Finding the share of Hf replaced by Ti that gives Hf3SnO8 (P3m1) a chosen mean nearest-neighbour distance

We want to find the share of Hf replaced by Ti at which Hf3SnO8 (P3m1) has a mean nearest-neighbour distance of 1.82 Å, within 0.01 Å. To find it, we use calculations with MACE-MPA-0+D3(BJ), carried out in MACE 0.3.16. Calculations are available only at the following settings: 0, 33.3, 66.7 and 100 %.

At 33.3 %, the first calculation gives 1.89 Å. The result is too high, but one run says nothing about the direction. A second run at 0 % gives 1.94 Å.

A linear estimate from the last two runs puts the target at about 80 %. The nearest setting we can use is 66.7 %, and it gives 1.84 Å. The last step went the right way but not far enough, so the next run is at 100 %, further on. It gives 1.82 Å. The result lies within the tolerance, so no further runs are needed.